### Screening of crystals of space group Pm that contain silicon by density

Calculations with PET-MAD-S 1.6 in UPET were made, one candidate at a time, to find which of 16 crystals of space group Pm that contain silicon had a density of 5.8 g/cm³ within 0.3 g/cm³.

For all candidates the mean atomic mass was known in advance:

| candidate | mean atomic mass (u) |
|---|---|
| Pd2Pt2Si3Ge | 94.99 |
| Hf2Ti2Si3Ge | 76.20 |
| Ti2PtMoSi4 | 62.39 |
| Zr3Ta5Si8 | 87.69 |
| Si4GeSnP8 | 39.39 |
| ZrTiPt2Si4 | 80.20 |
| Zr3TiPt4Si4 | 101.18 |
| Hf2V2Si3Ge | 76.97 |
| TiPtIr2Si4 | 92.47 |
| SiGeSn | 73.14 |
| Si3Ge3N8 | 29.59 |
| Zr4HfTi3Si8 | 56.98 |
| Si3Ge4Pb | 72.75 |
| HfSi2Ge2SnN8 | 43.62 |
| ZrPt3Si3Ge | 104.17 |
| Si11C5 | 23.06 |

For crystals of space group Pm that contain silicon, a higher mean atomic mass had mostly gone with a higher density in earlier results, and this was used to decide which candidate to try.

The calculation for Si4GeSnP8, taken first, gave 3.0 g/cm³. Too low, so the search moved to a higher mean atomic mass, choosing Ti2PtMoSi4 at 62.39 u. It gave 7.0 g/cm³. A linear estimate from the last two results pointed to a mean atomic mass of about 55.49 u. The nearest remaining candidate was Zr4HfTi3Si8 (56.98 u), which gave 5.7 g/cm³. Its result matched 5.8 g/cm³ within the tolerance, which made it the crystal looked for.